We look for the strain along [100] under uniaxial stress at which GaAlAs2 (Cm) has a mean nearest-neighbour distance of 2.4635 Å. A difference of 0.0005 Å is allowed. The runs use PBEsol in GPAW. We can only run the calculation at -1.5, -0.75, 0, +0.75 and +1.5 %. No other settings are available.

The first run, at 0 %, gives 2.4605 Å. The last run gives a value that is too low. The next setting follows from the fact that stretching a crystal usually moves its atoms apart. It is +1.5 %, and it gives 2.4636 Å. It is within the tolerance. So two runs were enough to reach the target. By interpolation, the setting for exactly 2.4635 Å is about +1.452 %.